This entry searches 14 crystals of space group P4_2/mmc for a density of 2.04 g/cm³. A deviation of 0.20 g/cm³ is accepted. Each candidate is calculated in turn with PET-OMAD-S in UPET 0.3.1. The table gives the known mean atomic mass for every candidate.

| candidate | mean atomic mass (u) |
|---|---|
| TiH | 24.4 |
| YScGaAu | 100.1 |
| LiAgS | 49.0 |
| CuO | 39.8 |
| Ti2AlW | 76.6 |
| ZrH | 46.1 |
| PdS | 69.2 |
| PtTe | 161.3 |
| SrAgAs | 90.1 |
| NaO | 19.5 |
| AgSnAs | 100.5 |
| MoH | 48.5 |
| CuS | 47.8 |
| LuPtBi | 193.0 |

The choice of candidate follows a rule for crystals of space group P4_2/mmc. In earlier results, a higher mean atomic mass mostly came with a higher density.

1. The calculation for CuS comes first. Its density is 4.61 g/cm³.
2. The value is too high. The search moves to a lower mean atomic mass. For TiH, with 24.4 u, the result is 4.16 g/cm³.
3. This is above the target. The next candidate should have a lower mean atomic mass. The choice is NaO (19.5 u), which gives 2.01 g/cm³.

With this result the search is complete after three runs. This crystal is the answer.